Selecting from crystals that contain yttrium by band gap

The task is to find, among 11 crystals that contain yttrium, a crystal whose band gap is 4.222 eV, with a tolerance of 0.100 eV. Each candidate is calculated in turn using PBE in VASP.

The table below lists the formation energy of each candidate, taken from earlier calculations.

| candidate | structure | formation energy (eV/atom) |
|---|---|---|
| Y2Al5BN8 | P3m1 | −1.07 |
| YSc8InN10 | P-1 | −1.64 |
| CsYCr2O6 | P4/mmm | −2.10 |
| La2YTiO6 | P3m1 | −3.15 |
| YAl3 | P6_3/mmc | −0.45 |
| LaY2ScO6 | P3m1 | −3.42 |
| YNbCd2O6 | Cc | −2.21 |
| Y2O3 | P-3m1 | −3.54 |
| YScAl3N5 | Imm2 | −1.22 |
| Y2Ni3SbCl | R3m | −0.52 |
| Na2YTe2F | Cmmm | −1.67 |

Within crystals that contain yttrium, earlier calculations suggest that a higher formation energy usually comes with a smaller band gap. That tendency guides which candidate is tried next.

1. The search begins with CsYCr2O6, for which the calculation gives 0.000 eV.
2. Since the value falls short of the target, the next candidate should have a lower formation energy. This is LaY2ScO6, at −3.42 eV/atom, which yields 3.490 eV.
3. The result is below the target. We therefore move to a lower formation energy and take Y2O3 (−3.54 eV/atom), which gives 4.155 eV.

This is the crystal that was sought, so the search stops after three runs.